## Search among crystals that contain iodine for a wanted minimum direct gap

Which of 8 crystals that contain iodine has a minimum direct gap of 3.921 eV, within 0.080 eV? To answer this, the minimum direct gap was calculated for one candidate at a time with PBE in FLEUR. The geometries used here come from an earlier relaxation with PBE+D3(BJ).

The mean atomic mass is already known for every candidate and is listed below.

| candidate | structure | mean atomic mass (u) |
|---|---|---|
| LiBiI4 | C2/m | 121 |
| Cs3HI2 | P4/mmm | 109 |
| K3HI2 | P4/mmm | 62 |
| Rb3HI2 | P4/mmm | 85 |
| Na3HI2 | P4/mmm | 54 |
| NaAuICl | Pmm2 | 96 |
| CuI | P3m1 | 95 |
| CdI2 | P3m1 | 122 |

In earlier results for crystals that contain iodine, a higher mean atomic mass usually came with a smaller minimum direct gap. Candidates were selected with this in mind.

1. To begin, LiBiI4 is taken, giving a minimum direct gap of 2.041 eV.
2. Since the value falls short, a candidate with a lower mean atomic mass comes next. That is K3HI2 (62 u), which gives 3.597 eV.
3. Since the value is below the target, the next choice is Na3HI2, whose mean atomic mass is lower at 54 u. The result is 3.883 eV.

Hence this crystal is the one being looked for, and no further candidates need to be examined.